We search 11 crystals of space group P4/mmm for an effective electron mass of 0.54 mₑ, within 0.01 mₑ, calculating one candidate at a time with LDA in VASP 6.6.1. The table below collects the band gap of each candidate, as earlier calculations give it.

| candidate | band gap (eV) |
|---|---|
| CaSn2PbO6 | 1.9 |
| YAl5N6 | 0.4 |
| K2LiBiCl6 | 1.4 |
| KLaHf2O6 | 3.4 |
| ZrTiGe2O6 | 1.1 |
| Al5GaN6 | 2.8 |
| YInF6 | 4.5 |
| Ca2ZrHfO6 | 3.4 |
| ZrTi2Pb3O9 | 1.5 |
| ZrSn2Pb3O9 | 2.2 |
| LaLuAl2O6 | 3.2 |

Earlier results for crystals of space group P4/mmm show that those with a larger band gap mostly have a larger effective electron mass. We use that to pick which candidate to try.

We try ZrTiGe2O6 first and find 0.26 mₑ.

Too low. We move to a larger band gap and take Al5GaN6, whose band gap is 2.8 eV. It gives 0.51 mₑ.

Fitting a straight line to the last two results, we land at a band gap of roughly 3.0 eV. Among those left, LaLuAl2O6 is closest with 3.2 eV, and it gives 0.49 mₑ.

The rule of thumb fails for LaLuAl2O6, whose result moves away from the target. We note that band gap isn't all that counts and keep going. Since we're below the target, we try KLaHf2O6, with its larger band gap of 3.4 eV. It gives 0.54 mₑ.

Here we find it: this is the crystal we are after.